Which of 8 crystals of space group P4/nbm has a formation energy of -2.6962 eV/atom, to within 0.1000 eV/atom? We calculate the formation energy one candidate at a time with r2SCAN in the unnamed code.

The table below lists the mean nearest-neighbour distance of each candidate, taken from earlier calculations.

| candidate | mean nearest-neighbour distance (Å) |
|---|---|
| SrAlGaS4 | 2.3895 |
| YNbO4 | 1.9624 |
| ZrGeO4 | 1.8538 |
| BiVO4 | 1.8516 |
| Ta4BC | 2.4389 |
| ZrSiO4 | 1.7507 |
| SrAlGaSe4 | 2.5277 |
| NiPdB | 2.1228 |

In earlier results for crystals of space group P4/nbm, a larger mean nearest-neighbour distance usually came with a higher formation energy. The search makes use of this. The search begins with ZrSiO4. Its calculated formation energy is -3.2936 eV/atom. The result is below the target. Next is ZrGeO4, with a larger mean nearest-neighbour distance of 1.8538 Å, which gives -2.7633 eV/atom. The search ends here, since this crystal is the one sought.